This search looks for the biaxial strain in the (0001) plane that gives SiGe2Pb (P3m1) a volume per atom of 26.49 Å³, within 0.06 Å³. Each run is a calculation with PBEsol in VASP. Runs were possible at a fixed set of values, namely -1.6, -0.8, 0, +0.8 and +1.6 %.

A first run at 0 % returns 26.37 Å³. The value stands too low at this point. Because stretching a crystal usually gives it more volume, the right move is clear. The search goes to +1.6 %. There it finds 26.96 Å³. The target is caught between 0 % and +1.6 %. So we run at +0.8 %, inside that range. It yields 26.67 Å³. The search ends without a match. Settings 0 % and +0.8 % are neighbours, and the target of 26.49 Å³ lies between their results. Neither result is within the tolerance, though. The closer of the two is 0 %, at 26.37 Å³. A straight line between them would reach the target at about +0.32 %.